At which thickness of a film with (110) faces does the net spin moment per atom of Fe2Ni (I4/mmm) come to 2.137 μB, to within 0.007 μB? This question is addressed through PBE calculations carried out in SIESTA. Calculations can be carried out only at the following settings: 3.5, 5.3, 7 and 8.8 Å.

The initial run was made at 8.8 Å and produced 2.056 μB.

The starting setting was the most extreme one available. Its value fell short of the target. Settings on the far side do not exist, so the search moved the other way. With 7 Å, the value is 2.065 μB.

As the last step did not go far enough, though in the right direction, the next setting was 5.3 Å. It produced 2.137 μB.

This value agrees with the target of 2.137 μB within the tolerance, and the search ends here.